The aim is to find, among 12 crystals of two elements, one with a bulk modulus of 355 GPa (tolerance 8 GPa). Each candidate is calculated in turn with PET-OMat-S in UPET.

Earlier calculations give the following volumes per atom for the candidates:

| candidate | volume per atom (Å³) |
|---|---|
| Ti2W5 (C2/m) | 16.172 |
| Li3Hg (Fm-3m) | 17.384 |
| SrSi2 (P4_332) | 23.526 |
| Ni3Pb2 (R-3m) | 17.064 |
| AlPd7 (Fm-3m) | 15.074 |
| PdSi (CsCl type) | 14.276 |
| Mn5Co9 (P3m1) | 10.482 |
| BN (wurtzite) | 5.964 |
| MgSe (zinc blende) | 26.986 |
| Mn2Fe3 (Immm) | 11.185 |
| Cs2S (antifluorite) | 46.473 |
| Ni2Mo3 (C2/m) | 13.713 |

Earlier results for crystals of two elements show that those with a larger volume per atom mostly have a lower bulk modulus. That guides the choice here.

Starting with MgSe, the bulk modulus comes out as 45 GPa. Too low, so next a crystal with a smaller volume per atom: BN (5.964 Å³), which gives 360 GPa. This crystal meets the target within the tolerance. Total: two runs.